Among 11 crystals that contain sodium, we looked for a transverse speed of sound of 1.84 km/s, within 0.03 km/s. The transverse speed of sound was computed with PBEsol in the unnamed code for one candidate at a time. Earlier calculations provide the volume per atom for all candidates. The table lists them.

| candidate | structure | volume per atom (Å³) |
|---|---|---|
| NaBiO3 | C2/m | 15.22 |
| NaLi2Lu3Rh3Sb3 | Imm2 | 17.54 |
| ThNaCuS3 | Cmcm | 21.92 |
| Na4Zn3HgAs4 | I-42m | 20.80 |
| K2Na4MnCl8 | I4/mmm | 26.27 |
| Na2SnO2 | P2_12_12_1 | 16.35 |
| Na3LiAgBr2Cl3 | Imm2 | 21.92 |
| Na4Mg4Sb3P | Cm | 29.71 |
| NaCu2 | cubic Laves | 15.01 |
| NaIn | Fd-3m | 24.43 |
| NaMoSO | R3m | 13.37 |

For crystals that contain sodium, earlier results show that the transverse speed of sound is mostly lower where the volume per atom is larger. The search made use of this.

NaIn was calculated first. It gives 1.68 km/s. The result falls short of the target. ThNaCuS3, with its smaller volume per atom of 21.92 Å³, gives 1.86 km/s. This crystal meets the target of 1.84 km/s, and the search ends.